This section asks one question. What share of Ga replaced by Al gives Ga3InSbAs3 (Cm) a density of 5.49 g/cm³, within 0.05 g/cm³? Runs with PBEsol in the unnamed code settle it. We can compute results at 0, 33.3, 66.7 and 100 %, and at no other setting.

The first run, at 66.7 %, gives 4.75 g/cm³. The result falls short of the target. We need a second point to find the direction. At 33.3 % we get 5.12 g/cm³. The direction was right, the step too short. A run at 0 % goes further and gives 5.47 g/cm³. The value falls within the tolerance. The search took three runs in all.